Screening crystals that contain caesium for their formation energy

We look among 13 crystals that contain caesium for one with a formation energy of -3.6679 eV/atom, within 0.1000 eV/atom. The formation energy is calculated with LDA in GPAW, one candidate after another.

As a starting point, earlier calculations supply the volume per atom of each candidate, summarised below.

| candidate | volume per atom (Å³) |
|---|---|
| CsBa2 (P6_3/mmc) | 67.46 |
| CsICl2 (R-3m) | 31.22 |
| Cs2ZrF6 (P-3m1) | 17.56 |
| Cs4BaNa7 (P-3m1) | 50.82 |
| CsMgAgSe2 (P-4m2) | 29.09 |
| CsNaMgSe2 (P-4m2) | 30.53 |
| Cs4GeSnPb2I12 (Pm) | 39.92 |
| CsInF3 (Fm-3m) | 19.07 |
| CsPbBr2F (P4/mmm) | 32.16 |
| CsPbHBr2 (P4/mmm) | 30.55 |
| CsPbI3 (cubic perovskite) | 46.07 |
| Cs4Ba5Na3 (Amm2) | 60.17 |
| CsRbMgSe2 (P-4m2) | 32.95 |

To guide the choice, we rely on earlier results for crystals that contain caesium: in these, a larger volume per atom is mostly found together with a higher formation energy. Starting with Cs4GeSnPb2I12, we obtain a formation energy of -1.2902 eV/atom. The result lies above the target, and we therefore turn to a crystal with a smaller volume per atom: Cs2ZrF6, whose volume per atom is 17.56 Å³. It gives -3.6610 eV/atom. This crystal therefore meets the target of -3.6679 eV/atom within the tolerance, and the search ends after two runs.